**Finding the share of Ni replaced by Co that gives Al7Ni5Pt2 (P2/m) the wanted maximum atomic spin moment**

The task was to determine the share of Ni replaced by Co that brings the maximum atomic spin moment of Al7Ni5Pt2 (P2/m) to 0.390 μB within 0.010 μB. I used PBEsol in VASP 6.6.1 for this. Runs are possible only at the following settings: 20, 60, 80 and 100 %.

The first run, at 100 %, gave 0.611 μB. With the extreme setting of the first run giving too high a result, every remaining candidate lay on a single side of it. Of these, 60 % was tried next, and the calculation returned 0.538 μB. This was a step in the right direction but not a sufficient one, so I went on to 20 %. It gave 0.384 μB. As this is within the tolerance, no further runs were needed. The search took three runs in total.